Which pressure gives GaAgTe2 (I-42d) a band gap of 0.748 eV? The tolerance is 0.007 eV. Runs with r2SCAN in VASP 6.6.1 settle this. Runs are available only at the following settings: 0, 0.5, 1 and 2 GPa.

Run one is at 0 GPa. It gives 0.716 eV.

The opening run used the extreme setting at one end. Its value lay below the target. The remaining candidates all lie on one side of it. Of these, 1 GPa comes next. It yields 0.788 eV.

A straight line through the last two runs reaches the target at about 0.44 GPa. The nearest available setting is 0.5 GPa. It gives 0.752 eV.

This lies within the tolerance, and the search ends.